The aim was to find which of 12 crystals of space group R-3m had a volume per atom of 17.9 Å³, within 0.9 Å³. The volume per atom was calculated for one candidate at a time with rev-vdW-DF2 in CP2K.

The mean atomic mass was available for all candidates before the search and is shown in the following table.

```
candidate  mean atomic mass (u)
AlIn3N4                   53.43
Mg3ZnS4                   33.32
ScInN2                    46.95
Zn2SeS                    60.45
PbSb2Te4                 137.30
Sn4P3                     81.11
Ti4NbN5                   35.44
LaTaP2Cl2                 75.45
Ge2SeS                    64.07
Mo2N                      68.64
HfTaC2                    95.87
CdI2                     122.07
```

The choice of the next candidate was guided by earlier results for crystals of space group R-3m: in these, a higher mean atomic mass was mostly found together with a larger volume per atom.

Ti4NbN5 was taken as the first candidate. Its volume per atom was 9.8 Å³. This was too low, so a crystal with a higher mean atomic mass came next: Ge2SeS, with a mean atomic mass of 64.07 u. It gave 21.8 Å³. A straight line through the last two results put the target at a mean atomic mass of about 54.77 u. Of the crystals left, AlIn3N4 came nearest (53.43 u), and it gave 11.9 Å³. From the last two results, a straight line pointed to a mean atomic mass of about 59.88 u. The remaining crystal closest to this was Zn2SeS, with 60.45 u. Its result was 17.9 Å³. With this, the crystal matching 17.9 Å³ had been found, after four runs.